**Finding the strain along [001] under uniaxial stress that gives TiSnS4 (Imma) a chosen uniaxial stress**

The aim is to find the strain along [001] under uniaxial stress at which the uniaxial stress of TiSnS4 (Imma) reaches -0.19 GPa, within 0.04 GPa. Calculations with PBE in VASP 6.6.1 answer this. Runs could be carried out at -1, -0.5, +0.5 and +1 % and at no other setting.

The search begins at +0.5 %, which gives 0.21 GPa. It is known that more stretching needs more tensile stress. With the current value too high, this fixes the side on which the next setting lies. The run at -1 % gave -0.42 GPa. A linear estimate puts the target at roughly -0.45 %. The nearest setting, -0.5 %, gives -0.21 GPa. The result meets the target of -0.19 GPa within the tolerance. No further run is needed, and the search ends after three runs.